The target was a lattice parameter a of 5.294 Å, within 0.050 Å, among 11 crystals of space group R32. Each candidate was calculated separately with r2SCAN+D3(BJ) in the unnamed plane-wave code. The candidates and their known values of mean atomic mass were as follows.

| candidate | mean atomic mass (u) |
|---|---|
| YTlO3 | 68.26 |
| GaInO3 | 46.51 |
| AlB2N3 | 15.10 |
| InB2N3 | 29.74 |
| GaB2N3 | 22.23 |
| Al5Mo | 38.48 |
| ScB2N3 | 18.10 |
| TiAl5 | 30.46 |
| LaYAl2O6 | 37.78 |
| AlInS3 | 47.60 |
| YInO3 | 50.34 |

The choice of candidates followed earlier results for crystals of space group R32, in which a higher mean atomic mass mostly came with a larger lattice parameter a.

First, YInO3 was calculated, giving 5.616 Å. Since the value was above the target, the search moved to a lower mean atomic mass with Al5Mo, at 38.48 u, which gave 4.869 Å. A straight line through the last two results put the target at a mean atomic mass of about 45.23 u. Of the remaining candidates, GaInO3 (46.51 u) came nearest and gave 5.257 Å. This crystal met the tolerance, and the search stopped after three runs.